The question addressed here is which strain along [001] under uniaxial stress gives Fe3Ni2 (C2/m) a volume per atom of 11.301 Å³, with a tolerance of 0.008 Å³. The answer is obtained from PET-OMat-S calculations in UPET 0.3.1. The set of admissible settings is restricted to -2.25, -1.5, -0.75 and 0 %.

Starting at 0 %, the value obtained is 11.357 Å³.

With the value too high, the relation that stretching a crystal usually gives it more volume determines the side on which to continue. The run at -0.75 % returns 11.306 Å³.

As this lies within the tolerance, the search terminates here.